### On the strain along [0001] under uniaxial stress required for a given uniaxial stress of AuPdSn2 (P-3m1)

Calculations with PBE, performed in VASP 6.6.1, are used to determine the strain along [0001] under uniaxial stress at which AuPdSn2 (P-3m1) attains a uniaxial stress of −1.21 GPa, to within 0.20 GPa. The set of settings at which calculations were possible is limited to -1.5, -0.75, +0.75 and +1.5 %.

The starting point is +1.5 %, for which the calculation returns 1.35 GPa. The search has so far produced a value that is too high. As more stretching needs more tensile stress, the next run is made at +0.75 %, which returns 0.72 GPa. A straight line through the preceding two runs meets the target at approximately −1.55 %. Since −1.5 % is the nearest setting available, the calculation is made there, giving −1.61 GPa. The target therefore lies between the results at −1.5 % and +0.75 %, and the next calculation is placed at −0.75 %, between the two. It gives −0.79 GPa. Between the adjacent settings −1.5 % and −0.75 % the result passes the target of −1.21 GPa, but neither lies within the tolerance. The nearest result is that of −1.5 %, namely −1.61 GPa. By linear interpolation, the target would be reached at about −1.13 %.

All of the calculations mentioned in the preceding paragraphs are summarised below in chronological order.

```
strain (%)	uniaxial stress (GPa)
1.5	1.35
0.75	0.72
-1.5	-1.61
-0.75	-0.79
```